The aim here is to find, among 10 crystals that contain cobalt, one with a maximum atomic spin moment of 1.743 μB to within 0.040 μB. Each candidate gets its own r2SCAN-L calculation in VASP, one after the other. All geometries come from an earlier relaxation with PBEsol. From previous calculations we know the density of states near the Fermi level for every candidate. Here they are:

```
candidate,structure,DOS within 0.2 eV of the Fermi level (states/eV per atom)
FeCo2Pd,P4/mmm,0.80
FeCo2Pt,P4/mmm,0.84
In2Fe4Co,R-3m,0.58
CoCuPdPt,Pmmm,0.83
CoAg,R-3m,0.64
CoNi2,P-3m1,1.11
CoNi5,C2/m,1.14
FeCoPdPt,Pmmm,0.51
Ga2Fe4Co,R-3m,0.67
FeCo2Ni,P4/mmm,0.81
```

For crystals that contain cobalt, past results suggest that a smaller maximum atomic spin moment usually comes with a higher density of states near the Fermi level. We pick candidates with that in mind. The first candidate is FeCoPdPt, and it gives 3.064 μB. The value is too high, so we went for CoNi2, which has a higher density of states near the Fermi level of 1.11 states/eV per atom. It gives 1.743 μB. The search ends with CoNi2, whose result of 1.743 μB meets the target. In all, it needed two runs.